### Cd4TeSe2S (P3m1): adjusting biaxial strain in the (0001) plane to reach a given density

I ask at which biaxial strain in the (0001) plane the density of Cd4TeSe2S (P3m1) reaches 5.269 g/cm³, within 0.006 g/cm³, and answer it with PBE calculations in GPAW 26.7.0. I can only run calculations at the following settings: -1, -0.5, 0, +0.5 and +1 %.

The run at +1 % comes first and gives 5.227 g/cm³.
The value so far is too low. Since stretching a crystal usually lowers its density, I move to 0 %, which gives 5.288 g/cm³.
On a straight line through the last two runs the target lies at about +0.31 %, so I go to +0.5 %, the nearest setting on offer. It gives 5.258 g/cm³.
Since the settings 0 % and +0.5 % are adjacent and bracket 5.269 g/cm³ without either coming within the tolerance, no setting satisfies the target. I take +0.5 %, with 5.258 g/cm³, as the closest result. Linear interpolation between the two suggests about +0.32 %.